We want to find the biaxial strain in its plane at which MoBr2O2 (single layer) has a band gap of 0.987 eV, with a tolerance of 0.010 eV. To do this, we run optB88-vdW calculations in SIESTA 5.4.2 at several settings. Keep in mind that the search is limited to the settings -0.5, 0, +0.5 and +1 %, because runs can only be carried out at these.

To start, we try 0 %, which gives 0.799 eV. The value is too low so far. Since one result says nothing about the direction, we try a second setting, +0.5 %, and obtain 0.897 eV. A straight line through the last two runs reaches the target at about +0.96 %. The nearest available setting is +1 %, which gives 0.993 eV. This result meets the target within the tolerance, so we stopped the search at this point.